Search over pressure for a target lattice parameter a of MnPtSn (half-Heusler)

Calculations with PBEsol in VASP 6.6.1 are used to find the pressure at which the lattice parameter a of MnPtSn (half-Heusler) comes to 5.95 Å, within 0.01 Å. The choice of setting is confined to 0, 3, 6 and 12 GPa, as runs cannot be performed anywhere else.

A first run was made at 3 GPa, giving 6.07 Å.

The value obtained so far is too high. Since pressure usually shortens the lattice parameters, the next run is made with 12 GPa, which gives 5.95 Å. As the target is reached within the tolerance, the search is stopped. Two runs were made in all.